For TiN (rock salt), we look for the share of Ti replaced by Sc that brings the density to 4.3 g/cm³, allowing a tolerance of 0.1 g/cm³. Each run is a SevenNet-0 calculation in SevenNet 0.13.0. Only the following settings can be computed: 0, 25, 50, 75 and 100 %.

We begin at 25 %, which gives 5.1 g/cm³. Since the result is too high and one run does not show which way to move, a second run follows at 75 %. It yields 4.5 g/cm³. Fitting a straight line to the last two points, we expect the target at roughly 92 %. The closest available choice, 100 %, yields 4.3 g/cm³. This is within the tolerance, so the search ends here.